### Selection from point defects in crystals that contain silicon by maximum gap near the Fermi level

Which of 9 point defects in crystals that contain silicon has a maximum gap near the Fermi level of 0.753 eV, within 0.100 eV? Candidates are calculated one after another with PBEsol in Quantum ESPRESSO. From previous calculations, the distance to the site's neighbours is available for each candidate. These values are given below.

| candidate | crystal structure | defect | mean distance to neighbours (Å) |
|---|---|---|---|
| Li2SiO3 | Cmc2_1 | B-doped, cell of 36 atoms | 1.481 |
| Si2GeN4 | Cc | O-doped, cell of 28 atoms | 1.861 |
| ZrSiC2 | R3m | As-doped, cell of 28 atoms | 2.460 |
| SiB3 | Imma | C-doped, cell of 32 atoms | 1.768 |
| Si3SnO8 | Pmmm | Sb-doped, cell of 36 atoms | 2.031 |
| ZrSiO4 | I4_1/a | V-doped, cell of 24 atoms | 2.108 |
| Si4GeC5 | P3m1 | In-doped, cell of 40 atoms | 2.113 |
| BaAl2Si2O8 | P-3 | Sn-doped, cell of 39 atoms | 1.930 |
| AlAgSiO4 | I-4 | Sn-doped, cell of 35 atoms | 2.049 |

In choosing among the candidates, use is made of the observation that, for point defects in crystals that contain silicon, a larger distance to the site's neighbours mostly goes with a smaller maximum gap near the Fermi level.

The search starts with V-doped ZrSiO4, for which 1.153 eV is obtained.

Since the value is too high, In-doped Si4GeC5 is calculated next for its larger distance to the site's neighbours of 2.113 Å. The result is 0.810 eV.

The search among the crystals ends here, since this one fulfils the condition.